The search covers 15 crystals of four elements, looking for a mean nearest-neighbour distance of 2.53 Å within 0.04 Å, and each candidate is calculated individually with r2SCAN in the unnamed code.

The mean atomic mass is already known for every candidate and is listed below.

| candidate | mean atomic mass (u) |
|---|---|
| AlGa3SbP3 (Pmm2) | 56 |
| TiAl2GaSb4 (P-4m2) | 82 |
| LiWBiO6 (Imma) | 55 |
| AlGa3In2Sb6 (P31m) | 100 |
| AgTeCN (R3m) | 65 |
| MgCd2SnO4 (P3m1) | 54 |
| Al4AgAu2Pt (P2_1) | 101 |
| ZrMo2CN2 (P3m1) | 54 |
| Ga3AsP2O12 (C2) | 30 |
| TaNbSb2O10 (Pm) | 48 |
| Ge8Te4SeS3 (R-3m) | 79 |
| Hf3Al2WC2 (P3m1) | 100 |
| Mg2Cd2TeS3 (P3m1) | 62 |
| KSrZr2O6 (P4/mmm) | 41 |
| Y3Sc4GaN8 (Pmmm) | 39 |

Among crystals of four elements, earlier results indicate that a higher mean atomic mass usually goes with a larger mean nearest-neighbour distance. That trend is used to guide the search.

Starting with MgCd2SnO4, the calculation gives 2.13 Å. The result is too low, so a crystal whose mean atomic mass is higher comes next. That is TiAl2GaSb4 (82 u), which gives 2.68 Å. Drawing a straight line through the two most recent results suggests a mean atomic mass near 74 u, so the next candidate is Ge8Te4SeS3, with 79 u, which yields 2.81 Å. The result for Ge8Te4SeS3 moved away from the target, against the rule of thumb, so the mean atomic mass is evidently not all that matters. The search continues regardless. Being too high, this calls for a candidate with a mean atomic mass that is lower. Mg2Cd2TeS3, at 62 u, gives 2.54 Å. Since this meets the target value 2.53 Å, the search is finished.